Calculations with LAK, performed in VASP 6.6.1, are used to find the biaxial strain in the (001) plane that brings the density of MgZnTe2 (P-4m2) to 4.542 g/cm³ within 0.010 g/cm³. Runs can be carried out at -4.5, -3, -1.5 and 0 % and at no other settings.

The search is started at 0 %, which yields 4.423 g/cm³.

Because stretching a crystal usually lowers its density, and the current value is too low, the search was moved to -3 %. There, 4.548 g/cm³ was obtained.

This result meets the target within the tolerance. The search was accordingly concluded, two runs having been made in all.